Among 11 crystals that contain germanium, one with a Young's modulus of 68.85 GPa within 7.00 GPa is sought. PET-OMat-S calculations in UPET treat one candidate at a time.

Earlier calculations give the volume per atom of each candidate, listed below.

| candidate | structure | volume per atom (Å³) |
|---|---|---|
| Ta3Si5Ge | C2 | 14.989 |
| CdNi4Ge | P-6m2 | 12.865 |
| WGeO5 | Amm2 | 13.018 |
| VNi3Si3Ge | Pm | 12.958 |
| Si2Ge3Sn | Imm2 | 24.491 |
| ZrHf3Si3Ge | Pm | 17.593 |
| Fe6RuGe | P4/mmm | 12.015 |
| K2Hg3Ge2Se8 | C2 | 31.805 |
| CoPdSi2Ge2 | R-3m | 15.609 |
| Ac3Ge | P6_3/mmc | 35.103 |
| Ge2Pb5C3 | Imm2 | 24.157 |

Within crystals that contain germanium, earlier data link a larger volume per atom with a lower Young's modulus in most cases. This guides the choice, and the rule is not applied beyond crystals that contain germanium.

A first calculation for Fe6RuGe yields 178.29 GPa.

The next candidate, Ge2Pb5C3, has a larger volume per atom of 24.157 Å³ and gives 66.48 GPa.

This crystal is the one that was looked for. No further candidates are checked.